The aim of this search is to find the biaxial strain in the (0001) plane at which the strain normal to the plane of Al3Ni (R-3m) reaches -0.93 %, within 0.10 %. The question is answered with LDA calculations in CP2K. For this question, the available settings are -1.5, -0.75, +0.75 and +1.5 %. Runs at any setting in between cannot be made.

At +0.75 %, the first run gives a value of -0.61 %. A crystal that is stretched in a plane usually gets thinner across it, as is known from physics. With the current value too high, this fixes the side on which the next setting lies, and +1.5 % was therefore run. Its result was -1.22 %. Between the neighbouring settings +0.75 % and +1.5 %, the result passes through the target of -0.93 %, but neither setting itself lies within the tolerance. A straight line between their results suggests the target would be reached at about +1.14 %. The closest actual result is that of +1.5 %, namely -1.22 %.